**Finding the pressure at which AlB2N3 (R32) reached the band gap we wanted**

We used the unnamed code with r2SCAN+rVV10 to work out which pressure gave AlB2N3 (R32) a band gap of 2.562 eV, allowing 0.008 eV either way. Only the settings 0, 0.5, 1 and 2 GPa are admissible for the calculations.

We opened with a run at 0 GPa. It returned 2.614 eV.

That first run, at the outermost setting, gave a value that was too high. Nothing lay past it, so we went the other way to 0.5 GPa, and the result was 2.563 eV.

This was close enough to 2.562 eV, so no further runs were needed.